The question is at which biaxial strain in the (001) plane the density of AlNi (CsCl type) reaches 6.264 g/cm³, within 0.005 g/cm³. It is answered by EAM calculations in LAMMPS. No settings other than 0, +0.75, +1.5 and +2.25 % are accessible for the runs.

The search is started at +2.25 %, where 6.161 g/cm³ results. It is known that stretching a crystal usually lowers its density. With the current value too low, the search was therefore moved to +1.5 %, which gave 6.201 g/cm³. Linear estimation from the last two runs points to about +0.32 %, so 0 % is used as the nearest setting. This yields 6.264 g/cm³. The target of 6.264 g/cm³ is reached within the tolerance. No further settings were tried.